Here we search 11 crystals that contain tellurium for a band gap of 0.34 eV, allowing 0.02 eV either way. Every calculation is a PBEsol run in Quantum ESPRESSO 7.5, made for one candidate before moving on. The table below gives the formation energy of each candidate, taken from earlier calculations.

| candidate | formation energy (eV/atom) |
|---|---|
| Li2AlGaTe4 (I-4) | -0.6165 |
| Hg3Pb3Te4Se2 (P3m1) | -0.1496 |
| Hg5Te3Se2 (R3m) | -0.1365 |
| Cd5Te4Se (I-4m2) | -0.3986 |
| TiTeSe (P3m1) | -0.9396 |
| Cd3Te2Se (Imm2) | -0.4240 |
| Ge3SnTe4 (Cm) | -0.1387 |
| Pb5Te4Se (I4/mmm) | -0.3936 |
| Sn4TeSeS6 (R3m) | -0.3685 |
| ZnCd3Te3Se (R3m) | -0.4023 |
| Ga2Ge2Te5 (P-3m1) | -0.1363 |

In earlier results for crystals that contain tellurium, those with a higher formation energy have mostly had a smaller band gap, so we choose candidates with this in mind.

The search opens with Ge3SnTe4, which gives 0.24 eV. The result is below the target. The next candidate should have a lower formation energy, and Hg3Pb3Te4Se2, at -0.1496 eV/atom, gives 0.16 eV. Against expectation, Hg3Pb3Te4Se2 moves us away from the target, so the formation energy alone cannot guide the choice. We go on. Since the value is too low, we choose Sn4TeSeS6, with a lower formation energy of -0.3685 eV/atom, and obtain 0.16 eV. The target has not been reached, and so the next choice is Cd3Te2Se, with a lower formation energy (-0.4240 eV/atom). This gives 0.44 eV. A straight line through the last two results puts the target at a formation energy of about -0.4042 eV/atom. Of the candidates left, ZnCd3Te3Se (-0.4023 eV/atom) comes nearest, and it gives 0.35 eV. With this result we have found the crystal sought, and the search ends.